# Searching crystals of space group R32 that contain oxygen for a chosen mean nearest-neighbour distance

We ask which of 10 crystals of space group R32 that contain oxygen has a mean nearest-neighbour distance of 2.27 Å, within 0.01 Å. The mean nearest-neighbour distance is calculated with r2SCAN in VASP, one candidate at a time.

Each candidate's mean atomic mass, known beforehand, appears in the table below.

```
candidate    mean atomic mass (u)
SrSc2B2O7                   25.93
SrSc2TiO6                   32.14
SrHfAl2O6                   41.61
AlGaO3                      28.94
CaHfAl2O6                   36.85
MgHfAl2O6                   35.28
Mg3Zn3Se4O2                 51.41
HgSiO3                      55.33
BaHfAl2O6                   46.58
Sc2ZrPbO6                   48.43
```

Among crystals of space group R32 that contain oxygen, a higher mean atomic mass has mostly gone together with a larger mean nearest-neighbour distance in earlier results, and the search makes use of this. The first candidate is SrSc2TiO6, and its mean nearest-neighbour distance comes out as 1.97 Å. That falls short of the target, which points to a higher mean atomic mass. The next candidate is Mg3Zn3Se4O2 (51.41 u), and it yields 2.27 Å. This crystal is therefore the one being looked for, and the search stops.